Using SIESTA with PW91, we search for the strain along [1-100] under uniaxial stress that gives Al2PN (P3m1) a volume per atom of 15.28 Å³, accepting any result within 0.02 Å³ of this value. The setup permits computations at -2.4, -1.2, 0, +1.2 and +2.4 %, and no further settings are included in the series.

At +1.2 %, the starting point of the search, the result is 15.56 Å³. As the current result is too high and stretching a crystal usually gives it more volume, the search continues on the side this indicates, with -1.2 %. That run gives 15.37 Å³.

The linear estimate from the last two runs places the target at roughly -2.3 %, so the next run is made at -2.4 %, the nearest setting available. It gives 15.28 Å³. The search thus ends at -2.4 %, where the value of 15.28 Å³ agrees with the target within the tolerance. It took three runs.